Search for a target minimum direct gap among crystals of space group R-3m

To find which of 12 crystals of space group R-3m has a minimum direct gap of 1.15 eV within 0.06 eV, candidates are calculated singly with PBE in FLEUR MaX-R8.1. All calculations use crystal structures relaxed previously with PBEsol. The mean atomic mass is already known for each candidate:

| candidate | mean atomic mass (u) |
|---|---|
| CaZnO2 | 34.4 |
| YAlN2 | 36.0 |
| MgZnSe2 | 61.9 |
| AgAu3O2 | 121.8 |
| LiSbTe2 | 96.0 |
| Tl2BrCl | 131.0 |
| Cu2O | 47.7 |
| B | 10.8 |
| AlCuTe2 | 86.4 |
| YbPbS2 | 111.1 |
| Sr2HN | 47.6 |
| CuScO2 | 35.1 |

Earlier data on crystals of space group R-3m show that the minimum direct gap is mostly smaller where the mean atomic mass is higher. This holds for crystals of space group R-3m and directs the search. For Sr2HN, the first candidate, the minimum direct gap comes out as 1.86 eV. Too high, so the search moves to a higher mean atomic mass. AlCuTe2, with 86.4 u, gives 0.99 eV. Since the value is below the target, MgZnSe2 is chosen for its lower mean atomic mass of 61.9 u. Its result is 0.69 eV. MgZnSe2 goes against the rule of thumb and moves away from the target. Other factors than the mean atomic mass play a part, and the search goes on. With the value too low, the next candidate is Cu2O, with a lower mean atomic mass (47.7 u). It yields 1.17 eV. This crystal meets the target of 1.15 eV, so the search stops here.